**Searching films with (100) faces for a crystal with a wanted electron affinity**

Which of 12 films with (100) faces has an electron affinity of 2.867 eV, within 0.080 eV? We calculate the electron affinity one candidate at a time with PBEsol in GPAW 26.7.0. The table below lists the band gap for every candidate, taken from earlier calculations.

| candidate | crystal structure | film | band gap (eV) |
|---|---|---|---|
| Sc2GeTe4(100) | I-4m2 | 14.6 Å | 0.49 |
| Sr2TiSnO6(100) | I4/m | 11.2 Å | 2.77 |
| In5BiSb4(100) | Imm2 | 9.3 Å | 0.62 |
| Hf2SeO3(100) | – | 10 Å, Se at the surface | 0.73 |
| Si5C(100) | I-4m2 | 3.6 Å, H-capped | 0.83 |
| Na5Br2Cl3(100) | C2/m | 18.2 Å | 4.44 |
| PbCl2(100) | Pnma | 7.5 Å | 2.76 |
| Zn2GeSn2O8(100) | C2/m | 5.2 Å | 2.28 |
| YAlO3(100) | Pnma | 8.0 Å | 3.51 |
| K2S3(100) | Cmc2_1 | 3.6 Å | 1.89 |
| SiGeN2O(100) | P2_1 | 14.4 Å | 2.95 |
| AlIn2As3(100) | Imm2 | 6.3 Å | 0.35 |

In earlier results for films with (100) faces, candidates with a larger band gap were mostly those with a smaller electron affinity. This informs which one we try next.

1. Starting with AlIn2As3(100), we obtain an electron affinity of 4.728 eV.
2. The value is above the target. The next candidate should have a larger band gap. SiGeN2O(100) has 2.95 eV, and it gives 3.898 eV.
3. To bring the value down, the search moves to a larger band gap and takes Na5Br2Cl3(100) (4.44 eV), which gives 2.021 eV.
4. By a linear estimate the target lies at a band gap of about 3.77 eV. YAlO3(100) (3.51 eV) is the nearest candidate left and gives 2.818 eV.

This is the crystal we were after, which completes the search.